**A target ionisation energy among films that contain tellurium**

This brief searches 11 films that contain tellurium for an ionisation energy of 6.49 eV within 0.05 eV. Candidates are calculated one by one with HISS in the unnamed plane-wave code. Each structure had first been relaxed with HSE06. The band gap of each candidate, from earlier calculations, is listed below.

```
candidate          crystal structure   film  band gap (eV)
TeO2(100)                 P2_12_12_1  4.3 Å          5.491
Ag2GeTeS2(100)                  Imm2  6.2 Å          1.688
Mg2CdHgTe4(11-20)               P3m1  6.9 Å          2.824
MgHgTe2(110)                   I-42d  6.8 Å          2.534
Sc2TeS2(010)                    Immm  5.1 Å          3.088
Sn2Te5(100)                     C2/m  5.8 Å          1.721
In2GeTe(110)                   I-42d  6.8 Å          1.000
Pb5Te3Se2(11-20)                R-3m  8.9 Å          1.609
Ga2In2Te5S(010)                   Cm  8.3 Å          2.345
ZnTe(11-20)                   P6_422  9.2 Å          1.533
Ga2GeTe(110)                   I-42d  8.4 Å          1.361
```

In films that contain tellurium, as earlier results show, a higher ionisation energy mostly accompanies a larger band gap. The search uses this as a guide. The first candidate is Mg2CdHgTe4(11-20), with an ionisation energy of 6.16 eV. Too low, so the search moves to a larger band gap and takes Sc2TeS2(010), with 3.088 eV. The result is 6.47 eV. The search ends with Sc2TeS2(010): 6.47 eV, within tolerance, after two runs.